**Worked example: which of the crystals that contain magnesium has the wanted effective hole mass**

There are 8 candidates, all of them crystals that contain magnesium. We want one with an effective hole mass of 0.96 mₑ, accurate to 0.03 mₑ. The calculations use LDA, run in GPAW 26.7.0. The crystal structures were relaxed beforehand with r2SCAN. Before starting, we collect the band gap of each candidate. These results come from earlier calculations and appear in the table below.

| candidate | structure | band gap (eV) |
|---|---|---|
| MgSnS3 | Cm | 0.76 |
| LiMg2InS4 | I-42m | 2.48 |
| MgZnCd2O4 | P1 | 0.49 |
| Mg2BeCd2HgS6 | Pm | 1.44 |
| Mg2GeSnO6 | Cc | 2.02 |
| MgZnCd3Te5 | Cm | 0.80 |
| CsMgI3 | P6_3/mmc | 2.99 |
| Mg5Hg3SeS7 | P3m1 | 0.56 |

Earlier results give us a guide for crystals that contain magnesium. The band gap and the effective hole mass mostly rise together in them. So a larger band gap points to a larger effective hole mass.

We start with Mg5Hg3SeS7. The calculation gives 0.35 mₑ.

This is too low. So we choose a crystal with a larger band gap: MgZnCd3Te5, with 0.80 eV. It gives 0.18 mₑ.

This is unexpected. The result for MgZnCd3Te5 is further from the target, although its band gap pointed the other way. Other factors besides the band gap must matter. We carry on. We are below the target. We therefore move to a larger band gap. The candidate Mg2BeCd2HgS6 has 1.44 eV and gives 0.43 mₑ.

The linear estimate gives a band gap of 2.80 eV. The best match left is CsMgI3, at 2.99 eV. The calculation gives 0.96 mₑ.

The tolerance is met. We have found the crystal after four runs.